This entry determines the biaxial strain in the (001) plane at which the minimum direct gap of AlGaCu2S4 (I-4) reaches 1.65 eV, within 0.01 eV, using mBJ calculations in VASP. The crystal structures had been relaxed with PBE before these calculations. Calculations are available only at the following settings: 0, +0.75, +1.5 and +2.25 %.

Starting at 0 % yields 1.71 eV.

Too high a value at the very first setting, which lies at one end of the range, leaves settings on one side only. Of these, +0.75 % is tried next and gives 1.68 eV.

On a straight line through the previous two results the target falls at about +1.50 %. Running at +1.5 %, the nearest setting, gives 1.65 eV.

That result meets the target of 1.65 eV within the tolerance, so no further runs are needed.